The aim is to find, among 9 crystals that contain lead, one with a band gap of 0.56 eV (tolerance 0.09 eV). Each candidate is calculated in turn with PBEsol in SIESTA 5.4.2. These calculations use structures relaxed with HSE06. Listed below is the mean atomic mass of each candidate, already known:

| candidate | structure | mean atomic mass (u) |
|---|---|---|
| ScTaPb2O6 | Fm-3m | 73.6 |
| Pb5Te3Se2 | R-3m | 157.7 |
| Sn2Pb3Se5 | R-3m | 125.4 |
| CsRb3Pb4Br12 | Im-3m | 108.8 |
| CsRbPb2Br6 | P4/mmm | 111.2 |
| ScTaPb2O6 | P2_1/c | 73.6 |
| MgPbP2 | I-42d | 73.4 |
| Cs3RbPb4Br12 | Im-3m | 113.6 |
| CdPb4Te5 | C2/m | 157.9 |

Among crystals that contain lead, a higher mean atomic mass has mostly gone with a smaller band gap in earlier results. The choice follows this. We start with CsRb3Pb4Br12, which gives 1.60 eV. Too high. Next is CdPb4Te5, with the higher mean atomic mass of 157.9 u, giving 0.29 eV. By a straight line through the last two results, the target lies at a mean atomic mass of about 147.8 u. The closest remaining crystal, Pb5Te3Se2 (157.7 u), gives 0.58 eV. That matches 0.56 eV within tolerance, and this crystal is the one looked for, found after three runs.